Using PET-MAD-S 1.6 in UPET, we determine at which biaxial strain in the (001) plane the volume per atom of TiTaAl6 (Cmmm) comes to 15.98 Å³, within 0.08 Å³. Keep in mind that runs exist only for -3, -1.5, 0, +1.5 and +3 %, so the answer must be one of these settings.

The search starts at 0 %, and the value there is 15.60 Å³. The value so far is too low. Since stretching a crystal usually gives it more volume, the next setting to try is +3 %, which gives 16.44 Å³. A straight line through the last two runs reaches the target at about +1.4 %. The nearest available setting is +1.5 %, which gives 16.02 Å³. That result is close enough to the target of 15.98 Å³, and no further runs are needed.

For reference, the runs described in this section are listed below in the order they were performed.

| strain (%) | volume per atom (Å³) |
|---|---|
| 0 | 15.60 |
| 3 | 16.44 |
| 1.5 | 16.02 |